Our question is which of 16 crystals that contain oxygen has a density equal to 11.84 g/cm³, within a tolerance of 0.30 g/cm³. We answer it by calculating one candidate at a time, with r2SCAN in the unnamed plane-wave code.

To guide the search we use the mean atomic mass, which is known for each candidate and shown in the following table.

```
candidate    structure  mean atomic mass (u)
NaNbO3             R3m                    33
Sc2O3              R3m                    28
Mg2HfTiO6           R3                    37
YScO3             Pnma                    36
InAgSnO4        Pmc2_1                    58
HfSi2SnO8         Cmmm                    40
Sr3SiO            Pnma                    61
Sr2Ca2As2O        Imm2                    60
Cd2SiO4         I4/mmm                    45
HfAu2PbO4        P-3m1                   105
TiSnO4      P2_12_12_1                    38
TaO2            rutile                    71
Ba2ZrNbO6       P4/mmm                    55
AuO             P2_1/c                   106
SiGeSnO6            P1                    35
SrZnO2            Pnma                    46
```

Among crystals that contain oxygen, a higher mean atomic mass has mostly gone together with a higher density in earlier results. This helps us decide which candidate to try next.

To begin with, we calculate InAgSnO4 and find a density of 7.30 g/cm³. This is too low, so we next choose a crystal with a higher mean atomic mass: HfAu2PbO4, whose mean atomic mass is 105 u. It gives 10.67 g/cm³. The result lies below the target. We therefore turn to AuO, which has a higher mean atomic mass of 106 u, and obtain 11.98 g/cm³. Since the value lies within the tolerance, this is the crystal we set out to find. In total the search required three runs.